Which of 14 crystals of space group Cm has a minimum direct gap of 1.651 eV, within 0.100 eV? To answer this, candidates are calculated one after another with HSE06@PBE in GPAW. The crystal structures had been relaxed with PBEsol before these calculations. Each candidate's mean atomic mass is known in advance and is given in the following table.

\begin{tabular}{lr}
\hline
candidate & mean atomic mass (u) \\
\hline
Al5Ga3N8 & 29 \\
MgPb4SeS4 & 106 \\
AlGa2InP4 & 51 \\
HfIn2GeO7 & 54 \\
Zn4Te3O & 83 \\
LaP3O8 & 30 \\
Hf2SiGe3N8 & 51 \\
Al2Ga4AsP5 & 47 \\
AlGa5P4N2 & 44 \\
GaIn2Sb3N6 & 62 \\
YAl2Ga2InP6 & 49 \\
AlGa4BAs6 & 64 \\
Al7Ga2As6P3 & 48 \\
Zn2GeO3 & 42 \\
\hline
\end{tabular}

Among crystals of space group Cm, a higher mean atomic mass has mostly come with a smaller minimum direct gap in earlier results. The search used this to decide which candidate to try.

Starting with YAl2Ga2InP6, the calculated minimum direct gap is 2.018 eV. This is too high, so a crystal with a higher mean atomic mass is next: HfIn2GeO7, whose mean atomic mass is 54 u. It gives 4.137 eV. The result of HfIn2GeO7 goes against the rule of thumb and lies further from the target, so the mean atomic mass does not explain everything. The search continues. Since the value is too high, the next candidate is AlGa4BAs6, with a higher mean atomic mass of 64 u. Its result is 0.745 eV. The last two results give a linear estimate of about 61 u for the mean atomic mass. Among the candidates left, GaIn2Sb3N6 is closest with 62 u, and its result is 1.662 eV. The search stopped here, since this crystal gives the required value within the tolerance.